**Dependence of the lattice parameter a of ZnPbTe2 (I4/mcm) on the pressure**

The aim is to find the pressure at which the lattice parameter a of ZnPbTe2 (I4/mcm) reaches 7.6973 Å, within 0.0080 Å. Calculations with PBEsol in VASP are used to answer this. Calculations are available only at the settings 0, 1, 2, 3 and 4 GPa.

The search begins at 0 GPa, where the result is 7.8787 Å. At this stage the value was too high. It is known that pressure usually shortens the lattice parameters. The search therefore turned to 1 GPa, and the result was 7.8202 Å. From the last two runs, a linear estimate puts the target at roughly 3.1 GPa. At 3 GPa, the nearest setting available, the result is 7.7216 Å. A further step in the same direction is needed, as the target was not yet reached. At 4 GPa, the result is 7.6797 Å. Although the target of 7.6973 Å lies between the results for 3 GPa and 4 GPa, which are adjacent settings, neither result is within the tolerance. Of the two, 4 GPa comes closest, giving 7.6797 Å. Interpolating linearly between them, the target would be reached at about 3.6 GPa.